Which of 12 crystals that contain tantalum has a phonon-limited resistivity at 300 K of 20.9 μΩ cm, within 1.0 μΩ cm? I calculated the phonon-limited resistivity at 300 K with r2SCAN in the unnamed plane-wave code, one candidate at a time.

The following table shows, for every candidate, the Drude plasma energy known from earlier calculations.

```
candidate,Drude plasma energy (eV)
ZrTa2MoSi2 (Fmm2),2.978
Ta2VN3 (P-62m),2.899
TaB2 (P6/mmm),9.349
TaMo3 (Fm-3m),7.434
TaN (P-62m),3.252
TaNb (Cmmm),8.723
TiTaVN3 (P-6),3.177
TaNbSi (Fmmm),3.214
HfTaC2 (R-3m),6.430
Ta3VN2 (P3m1),5.235
TiTaW2 (P4mm),6.383
TaMo2 (P4/mmm),7.046
```

I relied on a trend seen in earlier results for crystals that contain tantalum: where the Drude plasma energy is higher, the phonon-limited resistivity at 300 K mostly falls.

The first candidate is TaN, and its phonon-limited resistivity at 300 K comes out as 11.2 μΩ cm. Since the result is too low, the next candidate has a lower Drude plasma energy. I chose Ta2VN3 (2.899 eV), which gives 21.0 μΩ cm. This crystal is the one I was looking for.